### Search over strain along [001] under uniaxial stress for the wanted volume per atom of GeSnTeSe (Pmn2_1)

We want the strain along [001] under uniaxial stress at which the volume per atom of GeSnTeSe (Pmn2_1) comes to 27.68 Å³, give or take 0.01 Å³, and we are finding it with rev-vdW-DF2 in VASP 6.6.1. We can carry out the calculations at -1, 0, +1 and +2 %, and at no other settings.

Starting from 0 %, we get 27.78 Å³. Our current value is too high, and stretching a crystal usually gives it more volume. That tells us which side to search, so the next setting was -1 %, giving 27.68 Å³. With that inside the tolerance, we can stop. The search used two runs altogether.